The aim here is to find the biaxial strain in the (0001) plane at which AlGaO3 (R32) has a band gap of 3.588 eV, to within 0.040 eV, using PBEsol in VASP 6.6.1. The calculations are limited to a fixed set of settings, namely -2, -1, 0, +1 and +2 %.

At 0 %, the starting point, the result is 3.998 eV. This is too high, and a single run does not show which way to go, so a second run follows at -2 %. It gives 4.337 eV. From a linear estimate based on the last two runs, the target lies at about +2.4 %. Running at +2 %, the nearest available setting, yields 3.585 eV. Since this lies within the tolerance, no further runs are needed.